# Setting the density of YSc2AlN4 (P2/m) by strain along [010] under uniaxial stress

The density of YSc2AlN4 (P2/m) depends on the strain along [010] under uniaxial stress. Target: 4.837 g/cm³, tolerance 0.005 g/cm³. Each run is a PBEsol calculation in VASP. Results can be obtained only for -4.5, -3, -1.5 and 0 %.

We begin at 0 % and get 4.765 g/cm³. The value so far is too low. Since stretching a crystal usually lowers its density, the next setting is −3 %. It gives 4.837 g/cm³. This falls within the tolerance, and the search is done.